# The volume per atom of Al2InN3 (I-4m2) as a function of biaxial strain in the (001) plane

The question here: at what biaxial strain in the (001) plane does the volume per atom of Al2InN3 (I-4m2) reach 12.027 Å³, within 0.030 Å³? We answer it with optB88-vdW calculations in VASP 6.6.1. In this set of calculations, runs are possible at -4.5, -3, -1.5 and 0 % and nowhere in between.

At 0 %, the first result is 12.187 Å³.

So far the result is too high. We know that stretching a crystal usually gives it more volume. That points us to -1.5 %, and this run gives 12.026 Å³. This is within the tolerance, and no further runs are needed.